This part of the data set asks at which share of Ga replaced by Al the Debye temperature of GaSb (zinc blende) reaches 274.85 K, within 3.00 K. The answer comes from calculations with PET-OMAD-S in UPET. Calculations exist at 0, 25, 50, 75 and 100 %. Settings in between were not run.

At 50 %, the first calculation gives 256.76 K.

That is too low, but one result alone does not tell which way to move. So the next run is at 100 %, which gives 282.48 K.

A straight line through the last two runs reaches the target at about 85 %. The nearest available setting is 75 %, which gives 269.23 K.

The results for 75 % and 100 % bracket the target of 274.85 K. These are neighbouring settings, and neither gives a result inside the tolerance. The best available is 75 %, which gives 269.23 K. Drawing a straight line between the two results, the target would be reached at about 86 %.